## Screening crystals of space group I4/mmm that contain nitrogen for a target formation energy

Among 12 crystals of space group I4/mmm that contain nitrogen, the search looks for one whose formation energy comes to -1.59 eV/atom, give or take 0.07 eV/atom, calculating candidates one by one with PET-OMat-S in UPET.

Previous calculations supply the starting point here, namely the mean nearest-neighbour distance of each candidate:

\begin{tabular}{lr}
\hline
candidate & mean nearest-neighbour distance (Å) \\
\hline
CaN2 & 1.61 \\
Ca2ZnN2 & 2.07 \\
LiAg2BN2 & 1.94 \\
Hf2TiVN4 & 2.19 \\
Li2GeN2 & 1.86 \\
Hf4N3 & 2.23 \\
KAg2BN2 & 1.99 \\
Ti2CrN3 & 2.07 \\
NaAg2BN2 & 1.96 \\
Zr2W3N5 & 2.19 \\
Y2AlN3 & 2.13 \\
HfTi2CN2 & 2.12 \\
\hline
\end{tabular}

The choice is guided by a trend seen in earlier results for crystals of space group I4/mmm that contain nitrogen: those with a larger mean nearest-neighbour distance mostly have a lower formation energy.

For CaN2, the first crystal tried, the result is -0.60 eV/atom. Being too high, the result points towards a larger mean nearest-neighbour distance, so Li2GeN2 is tried next. Its mean nearest-neighbour distance is 1.86 Å, and it yields -0.19 eV/atom. Against expectation, Li2GeN2 takes the value away from the target. The mean nearest-neighbour distance alone cannot decide the matter, and the search goes on. Being too high, the result points towards a larger mean nearest-neighbour distance, so Hf4N3 is tried next. Its mean nearest-neighbour distance is 2.23 Å, and it yields -1.59 eV/atom. That is within the tolerance, so this crystal is the one the search was looking for, found after three runs.